We search 11 crystals that contain silicon for a longitudinal speed of sound of 5.84 km/s, within 0.20 km/s, calculating one candidate at a time with SevenNet-0 in SevenNet 0.13.0. We know the mean nearest-neighbour distance of every candidate from earlier calculations. The table shows them.

```
candidate       structure  mean nearest-neighbour distance (Å)
Rh2SiGe            P2_1/c                               2.4511
Mg2SiGeN4            P2_1                               1.8659
LaTaSi2O8           I-4m2                               1.7542
TiSiC2             P6_3mc                               1.9227
Pt3IrSi3Ge             Pm                               2.4457
Li2Al2Si3GeO12         P1                               1.7126
Ag2HgSiTe2SeO          Cm                               2.2370
WSiC2              Pmc2_1                               1.9001
Na8TiSiO8              P1                               2.0118
Mg2SiGeO6              Cc                               1.7632
GdSiO                R-3m                               2.3316
```

Among crystals that contain silicon, a larger mean nearest-neighbour distance mostly goes with a lower longitudinal speed of sound, judging by earlier results. That guides our choice here.

1. We start with Mg2SiGeO6, and its longitudinal speed of sound comes out at 6.78 km/s.
2. That is too high, so we pick a crystal with a larger mean nearest-neighbour distance: WSiC2, at 1.9001 Å, which gives 5.87 km/s.

Here we find it: this is the crystal we are after.